To locate the strain along [0001] under uniaxial stress at which Co2Rh (P-6m2) attains a volume per atom of 12.11 Å³ within 0.01 Å³, we performed PBE calculations in VASP 6.6.1 at several settings. Within the present set of calculations, the setting can take only the values -2, -1, 0, +1 and +2 %, and values in between are not accessible.

The search opens with a run at 0 %, which gives 12.24 Å³. As the current result is too high and stretching a crystal usually gives it more volume, the search continues on the side this indicates, with −1 %. That run gives 12.17 Å³.

A straight line through the last two runs reaches the target at about −1.9 %. The nearest available setting is −2 %, and there the calculation gives 12.11 Å³. With 12.11 Å³ at −2 %, the target of 12.11 Å³ is met, and the search ends after three runs.